The search covers 8 films with (010) faces. Surface energy is calculated successively with PBEsol in VASP 6.6.1 until a value within 0.08 J/m² of 2.07 J/m² is found.

Values of the mean nearest-neighbour distance, known from earlier calculations, are:

```
candidate     crystal structure    film  mean nearest-neighbour distance (Å)
In2SbAs(010)                 Cm   8.5 Å                                2.748
TaAsO(010)               P2_1/c   8.4 Å                                2.154
CsGaSe3(010)             P2_1/c  19.2 Å                                2.629
HfTi3N2(010)               Amm2   3.5 Å                                2.038
NbW2Mo(010)                Cmm2   6.7 Å                                2.699
ScInN2(010)                C2/m   6.5 Å                                2.121
CdSb(010)                  Pbca   8.3 Å                                2.782
Pd7Se2(010)              P2_1/c   8.0 Å                                2.439
```

The choice of the next candidate follows a trend seen in earlier results for films with (010) faces: a larger mean nearest-neighbour distance mostly comes with a lower surface energy.

1. For In2SbAs(010), the first candidate, the calculation gives 0.44 J/m².
2. Too low. Next candidate with a smaller mean nearest-neighbour distance: Pd7Se2(010) (2.439 Å), result 1.21 J/m².
3. A straight line through the last two results puts the target at a mean nearest-neighbour distance of about 2.094 Å. Of the candidates left, ScInN2(010) comes nearest, at 2.121 Å, and it gives 2.11 J/m².

The crystal sought has been found, after three runs.